Finding the strain along [100] under uniaxial stress that gives Ga5As3P2 (Cm) a chosen minimum direct gap

For Ga5As3P2 (Cm), we search for the strain along [100] under uniaxial stress that brings the minimum direct gap to 1.68 eV, accepting any result within 0.02 eV. All runs use HSE06@PBE in GPAW 26.7.0. The atomic positions and cell shapes had already been relaxed with PBEsol, not with the method used for these calculations. Runs are available at 0, +1.5, +3 and +4.5 % and at no other settings.

The search opens with a run at +3 %, which gives 1.52 eV. The result is too low, but a single run says nothing about which way to go. A second run at +1.5 % gives 1.67 eV. The result is close enough to the target of 1.68 eV, and no further runs are needed.